For MoN (P6_3/mmc), we seek the share of Mo replaced by W that brings the lattice parameter c to 11.417 Å, allowing a deviation of 0.010 Å. The values come from unnamed-code calculations with r2SCAN. Calculations are available at 0, 12.5, 62.5, 87.5 and 100 % and at no other settings.

Starting at 62.5 % gives a value of 11.512 Å. This is too high. Since a single run does not show in which direction to move, a second run is made at 0 %. It gives 11.389 Å.

The linear estimate from the last two runs is about 14 %, and the nearest available setting, 12.5 %, yields 11.414 Å. Since this falls within the tolerance, the search is complete.